The question is which of 14 films with (100) faces that contain bismuth has a work function of 4.14 eV, within 0.07 eV. The work function is calculated for one candidate at a time with PBEsol in GPAW 26.7.0.

The following table gives, for each candidate, the mean nearest-neighbour distance taken from earlier calculations.

```
candidate        crystal structure                     film  mean nearest-neighbour distance (Å)
In3Bi2Sb(100)                    –   8 Å, Bi at the surface                                 3.06
Ti2Ge2BiSb(100)                  –   7 Å, Bi at the surface                                 2.69
PtBi2(100)                  I4/mmm                    8.5 Å                                 2.84
KMg3Hg2Bi3(100)                  –   7 Å, Hg at the surface                                 3.05
Ba2Bi(100)                  I4/mmm                    5.2 Å                                 3.48
Ta3BiAs2P3(100)                  –  12 Å, Bi at the surface                                 2.57
AuBiTe4(100)                  P2/m                   17.6 Å                                 2.80
In5Bi3Sb2(100)                   –  12 Å, Sb at the surface                                 3.02
AlGa2Bi3(100)                I-4m2                    6.7 Å                                 2.74
Sr4BiSb(100)                  I4mm                    7.5 Å                                 3.37
KZnBi(100)                  P4/nmm                    4.7 Å                                 2.94
InBi(100)                   P4/nmm                   14.7 Å                                 3.09
NaYBi(100)                  I4/mmm                    9.6 Å                                 3.13
In5Bi3P2(100)                    –   12 Å, P at the surface                                 2.80
```

Among films with (100) faces that contain bismuth, earlier results indicate that a larger mean nearest-neighbour distance mostly goes with a smaller work function. The search uses this as a guide.

The first calculation concerns KZnBi(100). Its work function comes out at 2.90 eV. As the value is too low, a candidate with a smaller mean nearest-neighbour distance is selected, namely Ta3BiAs2P3(100), with 2.57 Å. Its result is 4.49 eV. Joining the last two results by a straight line places the target near a mean nearest-neighbour distance of 2.65 Å. Among the candidates left, Ti2Ge2BiSb(100) (2.69 Å) is the closest, and its calculation yields 4.15 eV. This lies within the tolerance, and the crystal is accordingly the one being looked for.